Among 11 chlorine-doped crystals, we look for a substitution energy of −0.478 eV, within 0.050 eV. Calculations with PET-OMat-S+D3(BJ) in UPET 0.3.1 test the candidates one after another.

Each candidate has a known distance to the site's neighbours. These values come from earlier calculations and are listed below.

\begin{tabular}{lrrr}
\hline
candidate & crystal structure & defect & mean distance to neighbours (Å) \\
\hline
Se & P3\_221 & Cl-doped, cell of 27 atoms & 2.79 \\
Hf2Si2SeS & P4mm & Cl-doped, cell of 24 atoms & 2.71 \\
Zn2SeS & P6\_3mc & Cl-doped, cell of 32 atoms & 2.59 \\
Hf4SeS7 & P3m1 & Cl-doped, cell of 36 atoms & 2.67 \\
BiSb3Te5Se & R3m & Cl-doped, cell of 40 atoms & 2.93 \\
W2SeS3 & P3m1 & Cl-doped, cell of 24 atoms & 2.47 \\
Pt3SnSe2S6 & P3m1 & Cl-doped, cell of 36 atoms & 2.51 \\
InSe & P-6m2 & Cl-doped, cell of 32 atoms & 2.74 \\
ZnCdSeS & Pmm2 & Cl-doped, cell of 32 atoms & 2.72 \\
MgZnTe2 & P-4m2 & Cl-doped, cell of 32 atoms & 2.88 \\
K3SbSe4 & R3c & Cl-doped, cell of 32 atoms & 3.16 \\
\hline
\end{tabular}

Earlier results for chlorine-doped crystals show a trend. Those with a larger distance to the site's neighbours mostly have a lower substitution energy. This guides the choice. We start with Cl-doped Hf2Si2SeS. The result is 0.620 eV. That is too high. So a crystal with a larger distance to the site's neighbours comes next: Cl-doped BiSb3Te5Se, whose distance to the site's neighbours is 2.93 Å. It gives −0.689 eV. The linear estimate is a distance to the site's neighbours of about 2.89 Å. Nearest among the rest is Cl-doped MgZnTe2, with 2.88 Å. Its result is −0.609 eV. Next comes a linear estimate: a distance to the site's neighbours of about 2.80 Å. That points to Cl-doped Se, whose distance to the site's neighbours is 2.79 Å. It gives −0.227 eV. Summary of the search: four runs in total, and no crystal found. Judging by the results and the guiding rule, the wanted distance to the site's neighbours lies between 2.79 Å and 2.88 Å. No untried candidate has a value in this interval. Nearest was Cl-doped MgZnTe2, with −0.609 eV.